### Tuning the volume per atom of AgBr (zinc blende) through the share of Ag replaced by Cu

Here the task is to find which share of Ag replaced by Cu gives AgBr (zinc blende) a volume per atom of 24.08 Å³, within 0.40 Å³, and PET-MAD-S 1.6 calculations in UPET do the work. What we have to work with is a fixed set of settings, namely 0, 25, 50, 75 and 100 %.

First we try 25 %. That gives 28.23 Å³. Too high, but one run alone doesn't show the direction, so we try 75 % next and get 24.27 Å³. This lands close enough to 24.08 Å³, so we are done after two runs.